**Finding a match for a given minimum direct gap in crystals that contain gallium**

Task: find which of 11 crystals that contain gallium has a minimum direct gap of 1.748 eV, within 0.050 eV. The minimum direct gap is calculated for one candidate at a time, with TM in VASP.

The candidates and their mean nearest-neighbour distance, as found in earlier calculations, are as follows.

\begin{tabular}{lr}
\hline
candidate & mean nearest-neighbour distance (Å) \\
\hline
ScGa2N3 (Immm) & 2.1135 \\
GaN (wurtzite) & 1.9515 \\
GaAgTe2 (I-42d) & 2.6606 \\
Al2GaSb2P (Imm2) & 2.4617 \\
MgTiGaIr (F-43m) & 2.6787 \\
Zn2GaCuS4 (I-42m) & 2.2975 \\
Ga3CuAs2Se2 (P-4m2) & 2.4155 \\
SrTiGaIr (F-43m) & 2.8481 \\
Al2GaAs2P (Imm2) & 2.3879 \\
VGaO4 (Cmcm) & 1.7642 \\
Ga2AsP (R3m) & 2.3754 \\
\hline
\end{tabular}

The choice follows a trend seen in earlier results. For crystals that contain gallium, those with a larger mean nearest-neighbour distance mostly have a smaller minimum direct gap.

1. Run 1 is GaAgTe2. The minimum direct gap comes out at 0.649 eV.
2. Below target. Next candidate: Zn2GaCuS4, whose mean nearest-neighbour distance is smaller at 2.2975 Å. Result: 1.479 eV.
3. Linear estimate from the last two results: mean nearest-neighbour distance near 2.1798 Å. Closest remaining candidate: ScGa2N3, at 2.1135 Å. Result: 1.734 eV.

Result accepted: ScGa2N3, with 1.734 eV. Total: three runs.